Among 13 crystals of space group P-3m1, we look for one whose transverse speed of sound is 1.5 km/s, give or take 0.1 km/s, using PBEsol in VASP 6.6.1 to calculate one candidate after another.

The mean atomic mass of every candidate is already known and listed below.

```
candidate  mean atomic mass (u)
CsRb2Cl3                   68.4
LuMg3Sc2                   56.3
Ba2MgS3                    65.9
Sr2CaBi2                  126.7
BaSr2Hg3                  152.4
Ge3SeS2                    60.2
K2AgBr3                    71.0
V2C                        38.0
Ca2MgS3                    33.4
Sr2MgS3                    49.3
Sc3C2I                     47.6
AlIn2F9                    35.6
Ge2PbTe3                  122.5
```

A pattern from earlier results for crystals of space group P-3m1 helps here: those whose mean atomic mass is higher mostly have a transverse speed of sound that is lower. The first candidate is Ca2MgS3, with a transverse speed of sound of 4.0 km/s. The result lies above the target. We move to a crystal with a higher mean atomic mass, Ge2PbTe3 (122.5 u), and get 2.3 km/s. The result is too high. Aiming lower, we pick a candidate with a higher mean atomic mass, namely BaSr2Hg3 with 152.4 u, and obtain 1.4 km/s. That matches the target of 1.5 km/s within the tolerance, so the search ends with this crystal.